The question was which of 13 crystals of space group P3m1 has a density of 9.1 g/cm³, within 0.2 g/cm³. The density had to be calculated with r2SCAN+D3(BJ) in VASP for one candidate at a time. For all candidates the mean atomic mass was already available, as follows:

| candidate | mean atomic mass (u) |
|---|---|
| Sn4Te3Se3S2 | 96.6 |
| Nb2WMoS8 | 60.2 |
| PtSnS4 | 73.7 |
| W2TeSeS2 | 106.4 |
| Ga2B2PN3 | 29.3 |
| Mg2AsCl | 39.7 |
| Bi3Sb3Se4S2 | 114.4 |
| ZrSeS | 67.4 |
| HfPtSe3S | 107.1 |
| Re2Mo2Se7S | 95.8 |
| Zn2PI | 72.2 |
| TaWTe2Se2 | 129.7 |
| Hg2SnPbO5 | 89.7 |

To choose the next candidate, I relied on earlier results for crystals of space group P3m1: those with a higher mean atomic mass mostly show a higher density.

The first calculation, for Mg2AsCl, gave 2.9 g/cm³.

Since this falls short of the target, I turned to a crystal with a higher mean atomic mass, namely Bi3Sb3Se4S2 (114.4 u), and obtained 6.8 g/cm³.

As the value was too low, I moved to TaWTe2Se2, whose mean atomic mass of 129.7 u is higher. It gave 9.0 g/cm³.

This is the crystal I was looking for, so the search ends here.